**Which pressure puts the lattice parameter c of B2PN (P-6m2) where I want it**

I am searching for the pressure that brings the lattice parameter c of B2PN (P-6m2) to 6.81 Å, within 0.05 Å. Each run is an LDA calculation in GPAW. My runs have to be done at one of 0, 1.5, 3, 4.5 and 6 GPa.

The first run, at 0 GPa, gives 7.15 Å.

The current value is too high, and pressure usually shortens the lattice parameters. That points me to 1.5 GPa, which came out at 6.78 Å.

Close enough to 6.81 Å. Search done.

Exactly 6.81 Å would come at about 1.38 GPa, interpolating between runs.